The aim is to find the pressure at which the maximum zone-centre phonon frequency without LO shift of AgInTe2 (I-42d) reaches 169 cm⁻¹, within 1 cm⁻¹. Calculations with PET-MAD-S 1.6 in UPET are used to answer this. Only the settings 0, 0.5, 1, 1.5 and 2 GPa were available for the runs.

We start at 0 GPa, where the calculation yields 159 cm⁻¹.

The opening run sat at one end of the available settings, and the value it produced was too low. The remaining candidates all lie on one side, so 0.5 GPa comes next. Its result is 163 cm⁻¹.

The last step went in the right direction but not far enough, so the next run is at 1 GPa, further on. It gives 166 cm⁻¹.

A straight line through the last two runs reaches the target at about 1.50 GPa. The nearest available setting is 1.5 GPa, which gives 169 cm⁻¹.

That value is close enough to the target of 169 cm⁻¹, and no further runs are needed.